# Searching crystals that contain oxygen for a target effective electron mass

The aim is to find, among 11 crystals that contain oxygen, one with an effective electron mass of 0.37 mₑ, to within 0.02 mₑ. Candidates are calculated one after another with r2SCAN, using VASP. Structural relaxation was done first, with r2SCAN+rVV10, and the calculations here were run on the resulting structures.

Earlier calculations give the following values of band gap for the candidates.

\begin{tabular}{lrr}
\hline
candidate & structure & band gap (eV) \\
\hline
Mg2ZnSn3O6 & Pm & 1.339 \\
MgCdPb2O4 & I4mm & 0.603 \\
MgPbO2 & P4mm & 2.159 \\
WMoO6 & Pmn2\_1 & 1.679 \\
Sc2Ge2O5 & P-3m1 & 1.117 \\
Mg2ZnGe3O6 & Pm & 1.387 \\
Ge3Sn5O8 & P4mm & 0.324 \\
Ge2OF2 & C2/m & 3.466 \\
Pb2OF2 & C2/m & 3.158 \\
TaPb2BiO6 & Pmm2 & 1.579 \\
Ge4TeSeSO & Pm & 0.614 \\
\hline
\end{tabular}

For crystals that contain oxygen, earlier results suggest that band gap and effective electron mass rise together: a larger band gap usually means a larger effective electron mass. This is how the candidates are chosen. Candidate 1 is Sc2Ge2O5. The calculation gives 0.60 mₑ. That is above the target, so the next candidate has a smaller band gap: Ge3Sn5O8, at 0.324 eV. It gives 0.26 mₑ. From the last two results, a straight line meets the target at a band gap of roughly 0.581 eV. Among those left, MgCdPb2O4 is nearest with 0.603 eV, and its result is 0.38 mₑ. This crystal is the one that was looked for, so the search stops here.